My goal was to find, among 10 films that contain platinum, one whose density of states near the Fermi level comes to 0.51 states/eV per atom within 0.02 states/eV per atom. I ran PBE calculations in CP2K 2026.2 for one candidate at a time. For each candidate, the mean nearest-neighbour distance is known from calculations done before:

| candidate | crystal structure | film | mean nearest-neighbour distance (Å) |
|---|---|---|---|
| PtGe2(010) | Pnnm | 6.2 Å | 2.5078 |
| Pd2Pt3(100) | – | 8 Å, Pd at the surface | 2.7128 |
| PtPb(10-10) | NiAs type | 3.8 Å | 2.8286 |
| PdPtGe2(010) | Pmn2_1 | 11.4 Å | 2.5284 |
| NiPtSi(110) | I-4m2 | 3.9 Å | 2.3785 |
| PdPtSi(100) | I-4m2 | 6.1 Å | 2.4349 |
| Pt2Mo(001) | Immm | 12.5 Å | 2.7387 |
| PdPtSi2(010) | Pmn2_1 | 16.7 Å | 2.4374 |
| TiAl3CuPt(010) | Amm2 | 5.5 Å | 2.6265 |
| Pt2Si(101) | I4/mmm | 9.8 Å | 2.4251 |

I chose with one rule in mind: for films that contain platinum, earlier results show the mean nearest-neighbour distance and the density of states near the Fermi level mostly rise together, so a larger mean nearest-neighbour distance points to a higher density of states near the Fermi level. For Pt2Si(101), my first calculation, I got 0.31 states/eV per atom. As the last result was too low, the search moved to a larger mean nearest-neighbour distance and took PtGe2(010) (2.5078 Å), giving 0.52 states/eV per atom. That makes this the crystal I was after, matching 0.51 states/eV per atom closely enough.